Using r2SCAN in the unnamed code, we look for the share of W replaced by Bi that brings the lattice parameter c of TiTaW2 (P2/m) to 5.378 Å, within 0.010 Å. Any answer must be taken from the settings that can actually be run, which are 0, 6.25, 12.5 and 25 %.

The first run, at 6.25 %, gives 5.346 Å. This is below the target. With only one point, the direction is not yet clear, so we try 12.5 % next, which gives 5.383 Å. That is within the tolerance, and the search is complete.